**Choosing the biaxial strain in the (0001) plane that gives NiSe2 (CdI2 type) its target minimum optical phonon frequency**

Find the biaxial strain in the (0001) plane that brings the minimum optical phonon frequency of NiSe2 (CdI2 type) to 131 cm⁻¹ within 1 cm⁻¹. Calculations use r2SCAN+D3(BJ) in the unnamed plane-wave code. We may carry out runs at -2.4, -1.2, 0, +1.2 and +2.4 % and at no intermediate or additional settings.

Starting at 0 %, the calculation gives 138 cm⁻¹. The result is too high. To find the direction a second run is needed: at -1.2 % it gives 143 cm⁻¹.

Linearly, the target would lie at about +1.7 %. The closest setting available is +1.2 %. It gives 131 cm⁻¹. This falls within the tolerance, which ends the search.